Which of 10 caesium vacancies has a defect formation energy of 4.4 eV, within 0.1 eV? The defect formation energy is calculated with PET-OMat-S in UPET 0.3.1, one candidate at a time.

The table below lists the maximum shift of a host atom of each candidate, taken from earlier calculations.

| candidate | crystal structure | defect | max. shift of a host atom (Å) |
|---|---|---|---|
| CsFeSe2 | Immm | Cs vacancy, cell of 31 atoms | 0.53 |
| CsGeI3 | R3m | Cs vacancy, cell of 44 atoms | 0.17 |
| Cs2PtC2 | P-3m1 | Cs vacancy, cell of 29 atoms | 0.31 |
| CsK3IBr3 | Pm-3m | Cs vacancy, cell of 31 atoms | 0.16 |
| CsRbZrCl6 | F-43m | Cs vacancy, cell of 35 atoms | 0.05 |
| Cs5AgSe3 | P-62m | Cs vacancy (3-fold site), cell of 26 atoms | 0.30 |
| CsKHCl | P4mm | Cs vacancy, cell of 31 atoms | 0.29 |
| Cs2CdFeC6N6 | Fm-3m | Cs vacancy, cell of 31 atoms | 0.10 |
| Cs2SiF6 | Fm-3m | Cs vacancy, cell of 35 atoms | 0.12 |
| Cs2BrCl | P4/mmm | Cs vacancy, cell of 31 atoms | 0.22 |

To choose among the candidates, we use what earlier results for caesium vacancies show: a larger maximum shift of a host atom mostly comes with a lower defect formation energy.

We begin with the Cs vacancy in Cs2SiF6. Its defect formation energy comes out as 4.9 eV. The value is too high. A larger maximum shift of a host atom should help, so the Cs vacancy in CsGeI3 (0.17 Å) is next. Its result is 3.0 eV. The value is too low. A smaller maximum shift of a host atom should help, so the Cs vacancy in CsK3IBr3 (0.16 Å) is next. Its result is 3.1 eV. After three runs, the search ends without a match. The results so far and the rule that guided the search place the wanted crystal at a maximum shift of a host atom between 0.12 Å and 0.16 Å, yet none of the untried candidates falls in that range. The closest result was that of the Cs vacancy in Cs2SiF6, at 4.9 eV.